For Ti5Ge3 (P6_3/mcm), the strain along [0001] under uniaxial stress is sought at which the density of states near the Fermi level comes to 0.755 states/eV per atom, with a tolerance of 0.006 states/eV per atom. Each run is a PBEsol calculation in Quantum ESPRESSO. Calculations are available only at -3, -1.5, 0, +1.5 and +3 %.

A first calculation at 0 % yields 0.727 states/eV per atom. The result lies below the target. To find out which way to move, a second run is made at +3 %, giving 0.791 states/eV per atom. A straight line through the last two runs reaches the target at about +1.3 %. The nearest available setting is +1.5 %, which gives 0.757 states/eV per atom. With this result inside the tolerance, the search is complete.